Using MACE-MPA-0 in MACE 0.3.16, I look for the pressure at which W2MoSi6 (C222) reaches a lattice parameter b of 7.96 Å, within 0.01 Å. Runs are available at 0, 4, 8, 12 and 16 GPa and at no other settings.

Starting at 0 GPa, I get 7.99 Å. The value so far is too high. Since pressure usually shortens the lattice parameters, I moved to 4 GPa, which gives 7.96 Å. The value is close enough to 7.96 Å, so I end the search after two runs.